Finding the share of As replaced by P that gives AlBAsN (P-6m2) the wanted density

We're searching for the share of As replaced by P that gives AlBAsN (P-6m2) a density of 2.711 g/cm³, plus or minus 0.050 g/cm³, by running PBE+D3(BJ) in VASP at several settings. The set of possible runs is limited to 0, 25, 50, 75 and 100 %.

Our first setting is 25 %, and it gives 3.269 g/cm³. That's over the target, and a single run doesn't show the direction. So we try 75 %, and that gives 2.731 g/cm³. This is close enough to the target of 2.711 g/cm³, and we can stop.